This section searches 8 films that contain arsenic for one whose electron affinity is 3.55 eV, within 0.04 eV. Each candidate is calculated in turn with PBE+D3(BJ) in PySCF. The calculations start from structures that had been relaxed beforehand with PBEsol.

Values of the band gap for all candidates come from earlier calculations and are shown here.

| candidate | crystal structure | film | band gap (eV) |
|---|---|---|---|
| AsP(11-20) | R3m | 9.1 Å | 0.22 |
| In2AsN(110) | – | 9 Å, N at the surface | 0.16 |
| In3SbAsP(11-20) | P3m1 | 4.4 Å | 1.48 |
| Al2B3As5(11-20) | R3m | 7.2 Å | 0.64 |
| In2AsP(110) | – | 9 Å, P at the surface | 0.94 |
| Al2AsP(010) | Pmc2_1 | 13.6 Å | 1.38 |
| InAs(110) | – | 9 Å, As at the surface | 0.89 |
| In2SbAs(110) | – | 9 Å, Sb at the surface | 0.65 |

Since earlier results for films that contain arsenic show that those with a larger band gap mostly have a smaller electron affinity, the band gap of each candidate offered a guide to where its electron affinity would lie. The search starts with InAs(110), which gives an electron affinity of 4.00 eV. With the value too high, a candidate with a larger band gap follows. Al2AsP(010), whose band gap is 1.38 eV, gives 3.87 eV. The result lies above the target. The next candidate therefore has a larger band gap: In3SbAsP(11-20), at 1.48 eV, which gives 3.54 eV. The crystal therefore meets the condition, and no further candidates need to be checked.